Which of the films that contain aluminium reaches the wanted ionisation energy?

The goal is an ionisation energy of 4.91 eV, within 0.07 eV, among 15 films that contain aluminium. We calculate candidates one by one with PBE in Quantum ESPRESSO 7.5. Previous calculations supply the band gap for all candidates. We list them here.

```
candidate	crystal structure	film	band gap (eV)
AlIn3P4(010)	Cm	8.3 Å	1.5
AlGaO3(0001)	–	9 Å, Ga at the surface	3.5
AlInSbAs(11-20)	R3m	6.5 Å	0.2
Al2In3As4P(010)	Cm	8.4 Å	1.3
AlIn4As4P(11-20)	R3m	6.4 Å	0.6
Al2InN3(11-20)	P3m1	8.1 Å	1.0
YAlN2(11-20)	R3m	3.4 Å	1.3
AlGaInAs3(010)	–	10 Å, As at the surface	0.8
Al3GaSb3As(11-20)	R3m	10.8 Å	0.6
AlIn2AsP2(11-20)	P3m1	6.2 Å	0.7
Al5GaAs4P2(010)	Cm	18.0 Å	1.0
Ga3AlN4(010)	Cm	4.8 Å	1.4
Al2GaAsN2(100)	P2_1	10.3 Å	1.5
Al2Ga2SiO8(001)	C2/m	22.5 Å	1.7
TaAlO4(110)	C2/m	3.6 Å	4.2
```

For films that contain aluminium, earlier results link a larger band gap to a higher ionisation energy in most cases, and we pick candidates accordingly.

For Ga3AlN4(010), the first candidate, we get 5.52 eV. The result is too high. Next comes AlIn2AsP2(11-20), whose band gap is smaller at 0.7 eV, and it yields 5.30 eV. Since the value is too high, we try AlIn4As4P(11-20), which has a smaller band gap (0.6 eV). It gives 5.07 eV. This is too high, so we move to a crystal with a smaller band gap: AlInSbAs(11-20), with 0.2 eV. It gives 4.93 eV. AlInSbAs(11-20) gives 4.93 eV and so meets the target of 4.91 eV.